# Searching among crystals that contain tin for a crystal with a chosen band gap

The aim is to find which of 10 crystals that contain tin has a band gap of 3.8 eV, within 0.1 eV, calculating one candidate at a time with HSEsol in the unnamed plane-wave code. All structures come from an earlier relaxation with PBE.

The mean atomic mass is already known for each candidate and is listed below.

| candidate | mean atomic mass (u) |
|---|---|
| Si5Sn2C (Cm) | 48.7 |
| SnPb4S5 (I4/mmm) | 110.8 |
| Si3Sn (R3m) | 50.7 |
| HfSi2SnO8 (Cmmm) | 40.1 |
| ZrHf2Si4SnO16 (Immm) | 39.0 |
| Zr2TiSnO8 (I-42m) | 39.8 |
| SiSn3O8 (Pmmm) | 42.7 |
| ZnCdSnO4 (Pmma) | 51.5 |
| Cd3Sn3Se5S (P3m1) | 93.4 |
| TiSnPb2O6 (Pmm2) | 67.7 |

Guiding the choice is a rule from earlier results for crystals that contain tin: as mean atomic mass rises, band gap mostly falls.

The first candidate is ZnCdSnO4, with a band gap of 2.0 eV. Since the result is too low, Zr2TiSnO8 is chosen next for its lower mean atomic mass of 39.8 u, and it gives 3.5 eV. The value lies below the target. A candidate with a lower mean atomic mass is needed. ZrHf2Si4SnO16, at 39.0 u, gives 3.8 eV. Being within the tolerance, this crystal concludes the search.